The biaxial strain in the (110) plane giving a strain normal to the plane of -1.575 % ± 0.200 % for LuRu3C (Pm-3m) is sought. Runs are made with r2SCAN in VASP. No settings other than -2.4, -1.2, +1.2 and +2.4 % can be run.

The first run is made at -2.4 %. Result: 1.819 %. Because a crystal that is stretched in a plane usually gets thinner across it, and the value obtained so far is too high, the search was moved to -1.2 %. This run gave 0.867 %. The linear estimate is about +1.9 %. Nearest setting: +2.4 %. Result: -1.575 %. This falls within the tolerance, so no further settings were tried.